The task was to determine at which pressure RbMnCuN2 (P-4m2) has a mean nearest-neighbour distance of 2.153 Å to within 0.002 Å. I answered it with PBE runs in Quantum ESPRESSO 7.5. I can only run calculations at the following settings: 0, 1.5, 3, 4.5 and 6 GPa.

I started at 0 GPa and obtained 2.189 Å. The value so far is too high. Since pressure usually brings the atoms closer together, I moved to 3 GPa, which gave 2.164 Å. A straight line through the last two runs reaches the target at about 4.3 GPa. The nearest available setting is 4.5 GPa, which gave 2.153 Å. The result lies within the tolerance of the target, so no further runs are needed.